For WAsI (Pm), we ask which biaxial strain in the (001) plane gives a volume per atom of 22.926 Å³, with a tolerance of 0.070 Å³, and answer it with rev-vdW-DF2 runs in VASP. Runs can be performed at -4.5, -3, -1.5 and 0 %, but not at any intermediate setting.

Starting at 0 %, we obtain 23.427 Å³. The result so far is too high. Since stretching a crystal usually gives it more volume, we move to -1.5 %, which gives 22.915 Å³. That result meets the target of 22.926 Å³ within the tolerance, and we stop after two runs. By interpolation, the setting for exactly 22.926 Å³ is close to -1.47 %.